The question is at which biaxial strain in the (001) plane the basal-plane product of resistivity and mean free path of TaC (rock salt) reaches 7.107 ×10⁻¹⁶ Ω m², within 0.020 ×10⁻¹⁶ Ω m². We answer it with r2SCAN calculations in the unnamed plane-wave code. Only the settings -1.6, -0.8, +0.8 and +1.6 % can be used here, so any value in between has to be judged from these runs.

Starting at +1.6 %, we obtain 7.162 ×10⁻¹⁶ Ω m². Starting from an extreme setting, the first result was too high. Settings on that side are exhausted by definition, so we move inward to +0.8 %. The result there is 7.068 ×10⁻¹⁶ Ω m². This search finds no acceptable setting. The results for the adjacent settings +0.8 % and +1.6 % lie on either side of 7.107 ×10⁻¹⁶ Ω m², and both fall outside the tolerance. +0.8 % is closer, with 7.068 ×10⁻¹⁶ Ω m². By linear interpolation, the target corresponds to roughly +1.13 %.